This workflow searches for the biaxial strain in the (001) plane that brings the density of Ni3PtGe4 (Pm) to 9.34 g/cm³ (tolerance 0.02 g/cm³). Each run is a PBE calculation in GPAW. Calculations can be carried out only at 0, +1.5, +3 and +4.5 %, so any answer is restricted to these settings.

At 0 %, the initial run yields 9.45 g/cm³. Because stretching a crystal usually lowers its density and the current value is too high, the workflow selects +1.5 % as the next setting. It returns 9.34 g/cm³. The result is close enough to 9.34 g/cm³, and the search stops here after two runs.